### Finding the biaxial strain in the (0001) plane that gives GaN (wurtzite) a chosen minimum direct gap

The question is: what biaxial strain in the (0001) plane brings the minimum direct gap of GaN (wurtzite) to 1.60 eV, to within 0.02 eV? The calculations use PBEsol in PySCF 2.15.1. The available settings are 0, +1, +2 and +3 %. Values between them cannot be run.

Run 1 is at 0 % and gives 1.82 eV.

The result of the first run, made at the edge of the range of settings, was above the target. This leaves settings on one side only. Of these, +2 % is run next, with the result 1.59 eV.

This is within the tolerance, so the search ends.

If we interpolate between the runs, the setting for exactly 1.60 eV is about +1.91 %.